### Matching a set electronic permittivity within crystals that contain potassium

Using PBE in VASP 6.6.1, the electronic permittivity is calculated candidate by candidate until one of the 11 crystals that contain potassium comes within 0.200 of 7.315.

From earlier calculations, the candidates have the following values of the minimum direct gap.

| candidate | minimum direct gap (eV) |
|---|---|
| K2NbSbO6 (Fm-3m) | 2.036 |
| KO (P-62m) | 2.135 |
| K2AgSb (Cmcm) | 1.391 |
| KNbSO2 (P4mm) | 1.723 |
| K3TiF7 (P4/mbm) | 3.189 |
| KLiSO4 (P6_3) | 5.432 |
| KClO3 (R3m) | 5.247 |
| KCaCO3F (P-6m2) | 4.354 |
| KCaF3 (cubic perovskite) | 6.300 |
| KNaLi2Se2 (P4mm) | 2.143 |
| KLaTi2O6 (Amm2) | 2.493 |

Guided by earlier results for crystals that contain potassium, the search assumes that a larger minimum direct gap mostly means a lower electronic permittivity.

1. A first calculation for KLiSO4 yields an electronic permittivity of 2.217.
2. With the result too low, KNbSO2 follows, having a smaller minimum direct gap of 1.723 eV. It gives 4.675.
3. Since the value is below the target, a candidate with a smaller minimum direct gap is chosen: K2AgSb, at 1.391 eV. Its result is 7.342.

This crystal is the one that was looked for, found after three runs.